### A search of crystals of space group P3m1 for a given minimum direct gap

Among 11 crystals of space group P3m1, which has a minimum direct gap of 0.907 eV, within 0.080 eV? We calculate the minimum direct gap for one candidate after another with PBE in VASP. Values of formation energy for the candidates, known from earlier calculations, are given in the table.

```
candidate,formation energy (eV/atom)
Y5GaN6,-1.3235
SnC,0.7510
ScInAsN,-0.5671
LiAgF2,-1.9273
Y3Sc2InN6,-1.4155
Mg4TeSe2S,-1.1752
Mg6SeS5,-1.3877
LiAgCl2,-1.1590
Zn5SnSe3S3,-0.6208
Mg3ZnHg2Te6,-0.5490
CuBiO2,-0.5867
```

Among crystals of space group P3m1, a higher formation energy mostly goes with a smaller minimum direct gap, according to earlier results. The search uses this rule.

For Mg3ZnHg2Te6, the first candidate, the calculation gives 0.443 eV. This is too low, so a crystal with a lower formation energy is tried next: LiAgCl2, whose formation energy is -1.1590 eV/atom. It gives 2.380 eV. A linear estimate based on the last two runs points to a formation energy of about -0.6951 eV/atom. Zn5SnSe3S3, at -0.6208 eV/atom, is the nearest remaining choice and gives 1.018 eV. From the last two results, a linear estimate gives a formation energy of roughly -0.5769 eV/atom. Among the candidates left, ScInAsN is nearest with -0.5671 eV/atom. The result is 0.196 eV. The result falls short of the target. We therefore choose CuBiO2, whose formation energy is lower (-0.5867 eV/atom), and obtain 0.942 eV. The result meets the target of 0.907 eV, so this is the crystal that was looked for.